Goal: a minimum direct gap of 1.49 eV, within 0.09 eV, among 12 crystals that contain selenium. One candidate per run, calculated with PBEsol+D3 in SIESTA 5.4.2. The table lists the formation energy for each candidate, taken from earlier calculations.

```
candidate    structure  formation energy (eV/atom)
Zn2HgTe2Se       I-4m2                      −0.221
InSe          P6_3/mmc                      −0.521
In3Se2S             Cm                      −0.562
Mg5Te4Se           I-4                      −0.878
Cd5HgSeS5         P31m                      −0.623
MgHgTeSe          Pmm2                      −0.558
SrMgSe2           R-3m                      −1.749
Al2SeS             R3m                      −0.820
InSe               R3m                      −0.518
In4Se3S           P3m1                      −0.546
Mg3Cd4Te6Se         Cm                      −0.498
Na3CaLuSe4       P-43m                      −1.244
```

For crystals that contain selenium, the minimum direct gap is mostly smaller where the formation energy is higher, according to earlier results. The next candidate is chosen on this basis.

The first candidate is Mg5Te4Se, with a minimum direct gap of 2.51 eV.

Next, with a higher formation energy: Mg3Cd4Te6Se (−0.498 eV/atom), giving 1.43 eV.

The search stops here, since this crystal matches 1.49 eV.